The question is which strain along [001] under uniaxial stress gives Ta2As3P (Cm) a density of 9.64 g/cm³, to within 0.01 g/cm³, and it is answered by PET-OMat-S calculations in UPET 0.3.1. Calculations are available only at -2, -1, 0, +1 and +2 %, so the answer has to be chosen from among these settings.

Starting at 0 %, the result is 9.56 g/cm³.

As the value we have is too low, we use the fact that stretching a crystal usually lowers its density to decide where to go next. This points to -2 %, for which the calculation gives 9.64 g/cm³.

The result agrees with 9.64 g/cm³ to within the tolerance, and no further runs are needed.